Among 11 crystals of 5 elements, we look for a formation energy of -0.5754 eV/atom within 0.0900 eV/atom, running r2SCAN calculations in VASP 6.6.1 for one candidate at a time. Earlier calculations give the mean nearest-neighbour distance for each candidate, as the table lists.

```
candidate      structure  mean nearest-neighbour distance (Å)
NbW4MoSi8Ge4        Amm2                               2.6244
Zr2HfMoC2N2           Pm                               2.2449
Ba4ZrHfTi2O12     I4/mmm                               2.1770
ZrHf3NbC3N2         Imm2                               2.2533
Cs2Y2Hg2Se3S3         Cm                               2.7764
MgCd2HgTe2S2          Cm                               2.6294
AlGa3Te2Se2S2         P1                               2.3832
Al3Ga2InAs2P4         Cm                               2.3920
Sc2TaNbN4O2         Amm2                               1.9498
MgZnCd3Te4Se        C222                               2.6992
LaNbSiGeO8         I-4m2                               1.7888
```

For crystals of 5 elements, earlier results show that the formation energy mostly rises with the mean nearest-neighbour distance, with a larger mean nearest-neighbour distance giving a higher formation energy. This steers the search. The first candidate is NbW4MoSi8Ge4, and its formation energy comes out at -0.2023 eV/atom. We are above the target and move to a smaller mean nearest-neighbour distance: Al3Ga2InAs2P4, at 2.3920 Å, yields -0.5645 eV/atom. The result identifies this crystal as the one sought, which completes the search.